Mean nearest-neighbour distance of NaTl (Fd-3m) as a function of biaxial strain in the (110) plane

The aim was to find the biaxial strain in the (110) plane for which the mean nearest-neighbour distance of NaTl (Fd-3m) equals 3.3079 Å within 0.0009 Å. All runs used PBE in VASP. Calculations are available only at the following settings: 0, +1, +2 and +3 %.

We began at 0 %, which yields 3.3263 Å. The first run used the extreme setting and returned a value that was too high. This left settings on a single side of it, of which +1 % was tried next. The result was 3.3219 Å. Since the last step was in the correct direction but insufficient, we continued to +3 %, which gives 3.3074 Å. This agrees with the target of 3.3079 Å within the tolerance, and the search ends after three runs. By interpolation, the setting that would give exactly 3.3079 Å is estimated at about +2.93 %.